Finding the thickness of a film with (110) faces that gives HgTe (zinc blende) a chosen electron affinity

At which thickness of a film with (110) faces does the electron affinity of HgTe (zinc blende) reach 4.493 eV, within 0.010 eV? Calculations with r2SCAN in VASP answer this. Runs are possible at 6.9, 9.2, 11.5 and 13.8 Å, and not at any setting in between.

Starting at 11.5 Å, the calculation gives 4.453 eV. The value is below the target, and a single run does not show which way to go. A second run at 6.9 Å gives 4.106 eV. The last step went the wrong way, so the next run is at 13.8 Å, on the other side. It gives 4.489 eV. The target, 4.493 eV, is reached within the tolerance, so the search ends.